### Ta3Nb4N7 (C2/m): finding the pressure for a given volume per atom

The task is to find the pressure at which Ta3Nb4N7 (C2/m) has a volume per atom of 10.340 Å³, within 0.008 Å³. The runs use LDA in SIESTA. Only the following settings are available: 0, 1.5, 3 and 6 GPa.

Start at 0 GPa. Result: 10.380 Å³. Because pressure lowers the volume per atom and the current value is too high, the next setting to try is 1.5 GPa. This yields 10.338 Å³.

This lies within the tolerance. The search ends. By interpolation, the value would be exactly 10.340 Å³ at about 1.43 GPa.